Data on TiO2 (Pbca): share of Ti replaced by V and the resulting band gap

Runs with r2SCAN in the unnamed plane-wave code are used to find the share of Ti replaced by V at which TiO2 (Pbca) has a band gap of 0.30 eV, to within 0.06 eV. Calculations are available only at the following settings: 0, 37.5, 50 and 100 %.

The first run, at 0 %, gives 2.73 eV.

The search proceeds to 37.5 % and obtains 0.42 eV. This follows from the first run, made at the edge of the range, having returned too high a value, which left only one side to explore.

Continuing in the same direction, the next run is made at 50 %, and gives 0.28 eV.

That is close enough to 0.30 eV, and no further runs are made. In total three runs were needed.

By interpolation, the value would be exactly 0.30 eV at about 48.2 %.